At what biaxial strain in the (0001) plane does the in-plane stress of Zr3Si3N8 (R3) reach -4.013 GPa, to within 0.800 GPa? We answer this with PBEsol calculations in Quantum ESPRESSO. Since calculations could be done at -2.4, -1.2, +1.2 and +2.4 % only, the question must be answered among these values.

The search opens with a run at +1.2 %, which gives 3.543 GPa.

-2.4 % is the next choice: the value is too high, and more stretching needs more tensile stress. It yields -8.894 GPa.

A straight line through the last two runs reaches the target at about -1.0 %. The nearest available setting is -1.2 %, which gives -4.178 GPa.

The result is therefore acceptable and no further runs are needed.